The question is this. At what biaxial strain in the (0001) plane does the in-plane stress of Al2SbP (R3m) reach 1.094 GPa, within 0.300 GPa? We answer it with PBE calculations in SIESTA 5.4.2. Calculations can be run at -2, -1, +1 and +2 %, and at no other setting.

At -2 %, the starting point, the value is -2.880 GPa.

The result so far is too low. Physics gives a guide here: more stretching needs more tensile stress. Following it, we choose -1 % and obtain -1.397 GPa.

Fit a straight line to the last two points. It meets the target at about +0.7 %. So the next run is at +1 %, the nearest setting, and gives 1.278 GPa.

That is close enough to 1.094 GPa. The search stops after three runs.